# On the biaxial strain in its plane required for a given film height of ZrMo2O8 (single layer)

The aim is to find the biaxial strain in its plane at which the film height of ZrMo2O8 (single layer) equals 6.83 Å, within a tolerance of 0.01 Å. The calculations use LDA in SIESTA 5.4.2. The set of settings at which calculations were possible is limited to 0, +0.5, +1 and +2 %.

At +2 %, the initial run yields 6.74 Å. A value that is too low at an extreme setting leaves only one direction open. Accordingly, +0.5 % was examined next, and it gave 6.87 Å.

Drawing a straight line through the two most recent results suggests about +0.96 %. The run is therefore made at +1 %, the nearest available setting, and yields 6.83 Å. Since this agrees with the target of 6.83 Å to within the tolerance, the search concludes after three runs.